Data on La2ScAlO6 (P4/mmm): pressure and the resulting density

The question is which pressure gives La2ScAlO6 (P4/mmm) a density of 6.12 g/cm³, within 0.01 g/cm³. It is answered by calculations with SevenNet-0, carried out in SevenNet 0.13.0. Calculations are available only at the following settings: 0, 1.5, 3 and 4.5 GPa.

Starting at 0 GPa, the result is 6.02 g/cm³. The next run uses 3 GPa and gives 6.12 g/cm³. This choice follows from the value so far being too low, since pressure raises the density. This is within the tolerance, and the search ends after two runs.